Finding the biaxial strain in the (001) plane that gives AlAgSe2 (I-42d) its target mean nearest-neighbour distance

Task for AlAgSe2 (I-42d): tune the biaxial strain in the (001) plane until the mean nearest-neighbour distance hits 2.4506 Å, within 0.0005 Å. All runs use PBEsol in VASP. We can run the calculations only at -1, -0.5, 0, +0.5 and +1 %.

Starting point 0 %. Result: 2.4554 Å. So far the value is too high, and stretching a crystal usually moves its atoms apart. This points to −0.5 % as the next setting. It gives 2.4532 Å. We fit a straight line to the last two runs, which hits the target near −1.09 %. The run at −1 %, closest to that, gives 2.4509 Å. The result falls within the tolerance, and the search ends.